To find which of 9 crystals of four elements has a volume per atom of 29.97 Å³, within 0.40 Å³, we run LDA calculations in Quantum ESPRESSO on one candidate at a time.

Here are the candidates with their known mean atomic mass:

```
candidate              mean atomic mass (u)
InCoTeSe (P3m1)                        95.1
Zr3Al3NiCu2 (P-62m)                    60.0
Nb4Al2CN (P-3m1)                       56.5
HfSi2Ge3N8 (C2)                        40.3
SrGaSiH (P3m1)                         46.6
TaAg3Sb2O9 (P-3m1)                     59.5
La2Hf3Ag2O10 (I4/mmm)                  69.9
Sr2ScNbO6 (Amm2)                       40.9
AlGaInSb3 (P3m1)                       96.1
```

In earlier results for crystals of four elements, the volume per atom mostly rises with the mean atomic mass, so a higher mean atomic mass points to a larger volume per atom. This guides our choice.

1. Candidate one is TaAg3Sb2O9, and its volume per atom is 11.82 Å³.
2. This lies below the target. A crystal with a higher mean atomic mass comes next, namely AlGaInSb3 (96.1 u), and the result is 29.81 Å³.

This is the crystal we were looking for.